Solution: tuning the density of CeIn5Rh (P4/mmm) through the biaxial strain in the (001) plane

Problem: at which biaxial strain in the (001) plane does the density of CeIn5Rh (P4/mmm) reach 8.20 g/cm³, within 0.02 g/cm³? I answer this with MACE-MPA-0 calculations in MACE. Only the following settings can be computed: -3.6, -2.4, -1.2 and 0 %.

A first run at 0 % yields 8.09 g/cm³. The result is too low. I know that stretching a crystal usually lowers its density, so the next setting is -1.2 %. It gives 8.20 g/cm³. This is within the tolerance, so the search ends here after two runs.